Zn3Ag (P-6m2): adjusting the biaxial strain in the (0001) plane to obtain a set volume per atom

The question was at which biaxial strain in the (0001) plane Zn3Ag (P-6m2) would have a volume per atom of 15.668 Å³, to within 0.030 Å³. Calculations with PBE in VASP were used to answer it. Calculations could be done only for the settings 0, +1.2, +2.4 and +3.6 %, and no values between or beyond these were available.

The first run, at +1.2 %, gave 15.897 Å³. At this point the value was too high. From physics, stretching a crystal usually gives it more volume. Following this, 0 % was run next and gave 15.679 Å³. As this was close enough to 15.668 Å³, the search was finished.